## Biaxial strain in the (10-10) plane needed for a target maximum atomic spin moment in BaMnO3 (P6_3/mmc)

At which biaxial strain in the (10-10) plane does the maximum atomic spin moment of BaMnO3 (P6_3/mmc) reach 2.417 μB, within 0.005 μB? Calculations with PBEsol in Quantum ESPRESSO answer this. The data set covers -2, -1, 0, +1 and +2 % and no other settings.

At 0 %, the first run gives 2.401 μB.

This is below the target, and the direction is not yet known. The next run is at -2 % and gives 1.991 μB.

The last step went the wrong way. The next run is at +1 %, on the other side. It gives 2.418 μB.

This is close enough to 2.417 μB. The search is complete.

The runs can be interpolated. This puts exactly 2.417 μB at about +0.94 %.